The question is which of 13 crystals of space group R3m has an elastic constant C11 of 244.08 GPa, within 8.00 GPa. The elastic constant C11 is calculated for one candidate at a time with PET-OMat-S in UPET 0.3.1. Below, the candidates are listed with their volume per atom, taken from earlier calculations.

| candidate | volume per atom (Å³) |
|---|---|
| LiAlTe2 | 30.6 |
| In3Au2Pd | 23.2 |
| TiNi2Cu | 12.3 |
| Y2Pt2SiTe | 23.2 |
| In5Sb4As | 35.2 |
| Zn5Te3Se2 | 27.2 |
| MgAlInO4 | 11.5 |
| AlGa6Sb3As4 | 26.4 |
| ZnCd3Se3S | 27.3 |
| TiSn3Te4S4 | 28.9 |
| MgCu4SeS4 | 19.3 |
| Al2In2SbAs3 | 28.0 |
| Nb3V3Mn2 | 14.5 |

The choice is guided by earlier results for crystals of space group R3m. In these, crystals with a larger volume per atom mostly have a lower elastic constant C11. Starting with Zn5Te3Se2, the elastic constant C11 is 81.17 GPa. The value falls short, so I move to MgAlInO4, where the volume per atom is smaller (11.5 Å³). It gives 240.41 GPa. That matches the target of 244.08 GPa, and the search stops after two runs.